Target: a change in volume per atom of −13.07 % for Na3SbSe4 (I-43m), within 0.50 %. Setting varied: pressure. Each run is calculated with PBEsol in VASP 6.6.1. Calculations can be performed at 1.5, 3, 4.5 and 6 GPa only.

The first run, at 1.5 GPa, gives −5.58 %. With the first run at an end of the range and its value too high, only one direction is left to explore. The workflow continues with 3 GPa: −9.75 %. A straight line through the last two runs reaches the target at about 4.2 GPa. The nearest available setting is 4.5 GPa, which gives −13.02 %. With this result inside the tolerance, the workflow finishes after three runs.